The aim was to find which of 9 crystals of three elements had a band gap of 5.53 eV, within 0.20 eV. The band gap was calculated with HSE06 in VASP, one candidate at a time. Before these calculations, all structures had been relaxed using PBEsol. The table below gave the known mean atomic mass of each candidate.

| candidate | mean atomic mass (u) |
|---|---|
| MgPb7S8 (P2/m) | 108.20 |
| BeGeSb2 (P3m1) | 81.29 |
| Mg4Ta2O9 (P321) | 40.21 |
| Mg3ZnF8 (Imm2) | 24.19 |
| AlGaO3 (R32) | 28.94 |
| ZrCoBi (half-Heusler) | 119.71 |
| LiAu3O2 (R-3m) | 104.97 |
| Hf3Sb2S3 (P-62m) | 109.40 |
| La3ScO6 (R3) | 55.77 |

Among crystals of three elements, a higher mean atomic mass had mostly gone with a smaller band gap in earlier results, and the candidates were chosen accordingly. The search started with ZrCoBi, for which the result was 1.30 eV. A result that low called for a lower mean atomic mass. The next candidate, La3ScO6, with a mean atomic mass of 55.77 u, gave 5.59 eV. This crystal was the one sought, and no further candidates were examined.